The share of O replaced by Se is sought at which the lattice parameter a of LuVO4 (I4_1/a) reaches 5.139 Å, within 0.009 Å. This is answered by calculations with PBEsol in SIESTA. Only the settings 0, 3.12, 6.25 and 12.5 % are available for runs.

A first run at 3.12 % gives 5.009 Å.

The value is too low. Which way to go cannot be told from one run. A second run at 12.5 % gives 5.135 Å.

With this, the tolerance is met after two runs. No further runs are made.